**Reaching a target lattice parameter a in C (diamond) by adjusting the pressure**

For C (diamond), the aim is a lattice parameter a of 3.5127 Å, within 0.0020 Å. The pressure is varied, and each setting is calculated with r2SCAN in VASP 6.6.1. No settings other than 0, 5, 10, 15 and 20 GPa can be run.

The first setting tried is 0 GPa. It gives 3.5619 Å. The value so far is too high. It is known that pressure usually shortens the lattice parameters. The next run therefore uses 10 GPa, which gives 3.5367 Å. A linear estimate based on the two most recent runs gives about 19.5 GPa. The nearest setting available is 20 GPa, and the result there is 3.5134 Å. This result is within the tolerance. No further run is needed.